**Searching crystals of space group R-3m that contain nitrogen for a given maximum zone-centre phonon frequency without LO shift**

We're looking among 14 crystals of space group R-3m that contain nitrogen for one with a maximum zone-centre phonon frequency without LO shift of 522.58 cm⁻¹, to within 20.00 cm⁻¹. We work through them one by one, using PBEsol in the unnamed plane-wave code.

Earlier calculations give us the mean nearest-neighbour distance for each candidate, listed here:

| candidate | mean nearest-neighbour distance (Å) |
|---|---|
| ZrSi5N8 | 1.844 |
| NbAuN2 | 2.046 |
| HfSi5N8 | 1.843 |
| MgZrN2 | 2.229 |
| Sc2InBN4 | 2.132 |
| Ga3AlN4 | 2.081 |
| Ca2NCl | 2.543 |
| ScZrN2 | 2.253 |
| YGaN2 | 2.248 |
| Ga4InN5 | 2.139 |
| Zr2CN | 2.304 |
| LaZrN2 | 2.358 |
| Ca3LiMgB3N6 | 1.718 |
| Sc3N2 | 2.183 |

For crystals of space group R-3m that contain nitrogen, a larger mean nearest-neighbour distance has mostly gone with a lower maximum zone-centre phonon frequency without LO shift in earlier results, so that's a useful guide here. First up is YGaN2: 585.60 cm⁻¹. Since the result is above the target, we pick ScZrN2 with its larger mean nearest-neighbour distance of 2.253 Å. That gives 582.45 cm⁻¹. Too high. Next is LaZrN2, whose mean nearest-neighbour distance is larger at 2.358 Å, and it gives 534.73 cm⁻¹. That's within the tolerance of the target, so we have found our crystal.